Finding the share of As replaced by P at which AlAs (zinc blende) reaches a target effective hole mass

For AlAs (zinc blende), which share of As replaced by P brings the effective hole mass to 0.257 mₑ, within 0.006 mₑ? We calculate it with PBEsol, using VASP. Only 0, 25, 50, 75 and 100 % are possible settings for a run here.

At 50 % the result is 0.283 mₑ.

This is above the target, and one run is not enough to know which way to move. At 25 % the result is 0.257 mₑ.

This is close enough to 0.257 mₑ, within the tolerance. The search ends after two runs.